### Tuning the minimum optical phonon frequency of C (single layer) through the strain along the line at right angles to a shortest lattice vector under uniaxial stress

For C (single layer), the strain along the line at right angles to a shortest lattice vector under uniaxial stress is varied until the minimum optical phonon frequency reaches 825.7 cm⁻¹ within 0.5 cm⁻¹. Each run is an LCBOP calculation in LAMMPS. The data set covers 0, +1, +2 and +4 % and no intermediate settings.

Starting at 0 % gives a value of 820.6 cm⁻¹.

A first run at the edge of the range gave a value that was too low. Because settings remain on one side only, +2 % is tried next. It gives 825.4 cm⁻¹. Since this lies within the tolerance of the target, no further runs are needed.